For P3N5 (Imm2), a lattice parameter a of 2.606 Å is targeted, with a tolerance of 0.002 Å. The pressure is varied, and each setting is calculated with PET-OMat-S in UPET. Runs could be carried out at 0, 4, 8 and 16 GPa and at no other setting.

Starting at 0 GPa, the calculation returns 2.627 Å. The value obtained so far was too high. It is known that pressure usually shortens the lattice parameters. The next run therefore used 8 GPa, on the side this points to. It gave 2.606 Å. The result meets the target of 2.606 Å within the tolerance. No further run is needed, and the search ends after two runs.